You want to know what biaxial strain in the (001) plane brings the minimum direct gap of Ba3ZrTi2O9 (Amm2) to 3.75 eV, give or take 0.01 eV. I find out with HSE06+D3(BJ)-ATM in the unnamed code. These values use structures that I first relax with r2SCAN. Keep in mind that the setup allows -1, 0, +1 and +2 % and nothing else.

At -1 %, the first run comes out at 3.71 eV.

A value below the target came from the very first run, which used an extreme setting. Only the settings on the opposite side are left, and 0 % is tried next, giving 3.77 eV.

Although 3.75 eV falls between the results for the neighbouring settings -1 % and 0 %, neither of them comes within the tolerance, so the search ends without a match. Of the two, 0 % comes closest with 3.77 eV, and interpolating linearly between them puts the target near -0.3 %.